Screening of crystals that contain nitrogen for a given Young's modulus

Objective: a Young's modulus of 71.05 GPa ± 10.00 GPa among 15 crystals that contain nitrogen. Method: PET-MAD-S 1.6 in UPET, one candidate per run.

For each candidate, the formation energy from earlier calculations is as follows.

```
candidate          formation energy (eV/atom)
Zr2HfTiN4 (Imm2)                      -1.9105
TaRuN2 (P3m1)                         -0.4147
ZrIn3N4 (Pm-3m)                       -0.3722
ScN (rock salt)                       -2.2340
In3SbAsN (Cm)                         -0.0334
Al6GaAs6N (Cm)                        -0.5927
ZrHf2Nb2N5 (I4mm)                     -1.6352
GaIn4Sb3N2 (Imm2)                     -0.0185
TiNb5N6 (R32)                         -1.4457
SiGe5N8 (I-4)                         -0.3064
ScTiN2 (Pmmn)                         -2.1153
ZrTa5CN5 (P3m1)                       -1.2566
Al2GaB3N6 (P31m)                      -0.9422
TaNbVN3 (P-6m2)                       -1.3344
In7P3N4 (R3m)                         -0.0637
```

For crystals that contain nitrogen, earlier results link a higher formation energy to a mostly lower Young's modulus. The next candidate is chosen on that basis.

The search begins with SiGe5N8, for which the result is 298.98 GPa. Too high. Moving to a higher formation energy, GaIn4Sb3N2 (-0.0185 eV/atom) is calculated and yields 75.25 GPa. That matches the target of 71.05 GPa, so this crystal is the one sought. The search is complete after two runs.